To find an ionisation energy of 6.304 eV, within 0.100 eV, among 13 films with (010) faces, we calculate the ionisation energy of single candidates in turn, with PBEsol in VASP 6.6.1. We start from values of band gap that were already calculated for every candidate:

```
candidate        crystal structure             film  band gap (eV)
CsRbSiI5Br(010)               Imm2            7.9 Å          0.677
ZnCd3HgTe5(010)                 Cm            6.8 Å          1.362
BaCl2(010)                    Pnma            7.0 Å          5.196
ZrInAgTe3(010)              P2_1/m            4.1 Å          0.979
MgSiN2(010)                 Pna2_1            6.5 Å          2.673
Sn2TeS(010)                     Cm            6.4 Å          0.150
PbCl2(010)                    Pnma            4.5 Å          3.137
Al4SbAs2P(010)                  Cm           10.2 Å          0.592
ScInN2(010)                     Cm            5.3 Å          0.981
Ge3SnTe4(010)                   Cm            8.4 Å          0.452
TaAlO4(010)                   Pbcn           16.9 Å          3.230
SiSn(010)                       Cm  6.3 Å, H-capped          1.187
Li2Ga2Se3S(010)                 Cm            3.9 Å          2.754
```

A useful guide comes from earlier results for films with (010) faces. Those with a larger band gap mostly have a higher ionisation energy, so we pick candidates with this in mind.

The search opens with TaAlO4(010). Its ionisation energy is 7.106 eV. Since we are above the target, we choose a crystal with a smaller band gap. MgSiN2(010), at 2.673 eV, gives 5.457 eV. By a straight-line estimate, we want a band gap of about 2.959 eV. The remaining candidate closest to this is PbCl2(010), at 3.137 eV, and it gives 7.158 eV. Joining the last two results by a straight line, we expect the target at a band gap near 2.904 eV. The closest remaining candidate is Li2Ga2Se3S(010) (2.754 eV), which gives 6.324 eV. This value is within the tolerance, so this crystal is the one we wanted.